This search looks for the biaxial strain in the (001) plane at which the density of BaNbO3 (cubic perovskite) comes to 6.61 g/cm³, within 0.02 g/cm³. Each run uses PBE in SIESTA 5.4.2. Only the values -3, -2, -1 and 0 % can be sampled in the calculations.

The search begins at 0 %, which gives 6.55 g/cm³.

The value so far is too low. We know that stretching a crystal usually lowers its density. The next run therefore used −2 %. It gave 6.74 g/cm³.

A linear estimate from the last two runs puts the target near −0.6 %. The closest setting is −1 %. It gives 6.64 g/cm³.

The search stops here with no result within the tolerance. The neighbouring settings −1 % and 0 % bracket the target of 6.61 g/cm³. The closer one is −1 %, at 6.64 g/cm³. A linear estimate between them puts the target at about −0.7 %.